A search for bulk modulus among crystals that contain silver

Which of 12 crystals that contain silver has a bulk modulus of 144 GPa, within 6 GPa? The bulk modulus is calculated with PET-OMAD-S in UPET 0.3.1, one candidate at a time. From previous calculations, the volume per atom of every candidate is known. The table lists them.

\begin{tabular}{lr}
\hline
candidate & volume per atom (Å³) \\
\hline
RbAg3Cl4 (Pm-3m) & 23.481 \\
Li4AlAgSn2 (C2/m) & 18.984 \\
CdAg2GeSe4 (I-42m) & 25.686 \\
BaAgAs (P6\_3/mmc) & 26.898 \\
GaAgPtRu (F-43m) & 14.625 \\
NbAlAgRu (F-43m) & 15.466 \\
AgAuHgSiTe4 (I-4) & 30.620 \\
Nb2Ag (Fmmm) & 17.161 \\
AgSbTe2 (R-3m) & 26.977 \\
Al2CuAgS4 (I-42m) & 19.289 \\
InAgS2 (I-42d) & 23.892 \\
BaMgAgGe2 (I-4m2) & 22.894 \\
\hline
\end{tabular}

In earlier results for crystals that contain silver, a lower bulk modulus mostly came with a larger volume per atom, so the volume per atom serves as a guide.

First up is AgSbTe2, which gives 54 GPa.

Too low, so the next pick has a smaller volume per atom. That is Li4AlAgSn2, at 18.984 Å³, and it comes out at 35 GPa.

Here the rule of thumb fails: Li4AlAgSn2 lands further from the target. Volume per atom is clearly only part of the picture. The search continues. Since the value falls short, we turn to GaAgPtRu, with a smaller volume per atom of 14.625 Å³. The result is 198 GPa.

By a straight line through the two latest points, the target corresponds to a volume per atom of about 16.069 Å³. We pick NbAlAgRu, at 15.466 Å³, and get 176 GPa.

Above target. Next is Nb2Ag, chosen for its larger volume per atom (17.161 Å³), and it gives 147 GPa.

After five runs, the answer is Nb2Ag, whose result of 147 GPa meets the target of 144 GPa.